The pressure that brings the minimum direct gap of NaIn2AgS4 (C2/m) to 2.089 eV ± 0.008 eV is sought, using HSE06@PBE in GPAW 26.7.0. The calculations used structures previously relaxed with PBEsol. Runs are possible only at 0, 1, 2 and 3 GPa.

The search begins at 0 GPa, with a result of 2.030 eV. The opening run at the end of the available range fell short of the target. With one side excluded, 2 GPa is tried next. It gives 2.139 eV.

From a straight line through the last two points, the target lies near 1.1 GPa. At 1 GPa, the nearest setting, the result is 2.086 eV. The target is met within the tolerance, which ends the search.